We want the share of Si replaced by Ge at which Si2N2O (Cmc2_1) has a band gap of 6.2 eV, give or take 0.1 eV. I used B3LYP in the unnamed code to find it. The structures were not relaxed with the method used here. That step was done with PBEsol. The settings available to me are 0, 25, 50, 75 and 100 %, and nothing in between.

At 0 %, the first result is 6.9 eV. Since the first run already used a setting at the end of the range, there was nowhere to go but back. Its value had been too high. I moved to 25 %. That run gives 6.2 eV. That is close enough to the target of 6.2 eV, and I stopped there.